The question was at which biaxial strain in the (0001) plane the in-plane stress of Zr2CN (R-3m) comes to 2.416 GPa, within 0.500 GPa. We answered it with RPBE calculations in SIESTA 5.4.2. No setting other than -1, -0.5, +0.5 and +1 % is accessible to the calculations.

We started at +1 % and obtained 4.745 GPa.

So far the result is too high. It is known that more stretching needs more tensile stress. The search therefore moves to +0.5 %. There the value is 2.437 GPa. This lies within the tolerance of the target value. No further runs are needed.